Which biaxial strain in the (010) plane gives Nb4As3P (C2) the wanted mean nearest-neighbour distance

I looked for the biaxial strain in the (010) plane that brings the mean nearest-neighbour distance of Nb4As3P (C2) to 2.5533 Å, within 0.0020 Å, using PET-MAD-S 1.6+D3(BJ) in UPET 0.3.1 and trying one setting after another. Bear in mind that the calculations can be set up at -1.6, -0.8, 0, +0.8 and +1.6 % and at no other settings.

The first run, at 0 %, gave 2.5697 Å. The value so far was too high, and since stretching a crystal usually moves its atoms apart, the next setting had to lie on the side that corrects this. I chose −1.6 %, which gave 2.5544 Å. Since this lies within the tolerance, the search was complete after two runs.